**Searching crystals of space group C2/m for a target Young's modulus**

Which of 12 crystals of space group C2/m has a Young's modulus of 300 GPa, within 10 GPa? The Young's modulus is calculated for one candidate at a time with PET-OMAD-S in UPET. Known from earlier work, the formation energy of each candidate is shown below.

| candidate | formation energy (eV/atom) |
|---|---|
| Cd4TeSe2S | -0.418 |
| YScN2 | -1.933 |
| Hf3Ti2TaN6 | -1.798 |
| AgAu4 | -0.023 |
| Hf3Ti4N7 | -1.932 |
| InCuTe2 | -0.119 |
| Na2MgSnSe4 | -0.906 |
| Cd3Pb9Te6Se4S2 | -0.423 |
| Pb6Te5Se | -0.395 |
| Zr2V2ReW | -0.205 |
| Ta3Nb4N7 | -1.161 |
| Sc2Ga2InN5 | -0.826 |

For crystals of space group C2/m, previous calculations show a trend: as the formation energy rises, the Young's modulus mostly falls. A higher formation energy therefore suggests a lower Young's modulus.

Starting with YScN2, we obtain a Young's modulus of 314 GPa. Since the value exceeds the target, Hf3Ti2TaN6 follows, with a higher formation energy of -1.798 eV/atom. It yields 379 GPa. Against the rule of thumb, Hf3Ti2TaN6 lies further from the target. Other factors than the formation energy play a part, and we go on. To lower the result, we choose Ta3Nb4N7, whose formation energy of -1.161 eV/atom is higher. The calculation gives 303 GPa. Its value matches the target of 300 GPa within the tolerance, so this is the crystal the search looked for.